The question here is at which strain along [100] under uniaxial stress the volume per atom of WMoN2 (Pmm2) reaches 9.93 Å³, within 0.01 Å³. We answer it with LDA calculations in SIESTA. The available settings are limited to -1.5, -0.75, 0, +0.75 and +1.5 %.

The first run, at 0 %, gives 9.89 Å³. Our current value is too low, and stretching a crystal usually gives it more volume. The search therefore moves to +0.75 %, which gives 9.93 Å³. The result is close enough to the target, so we are done after two runs.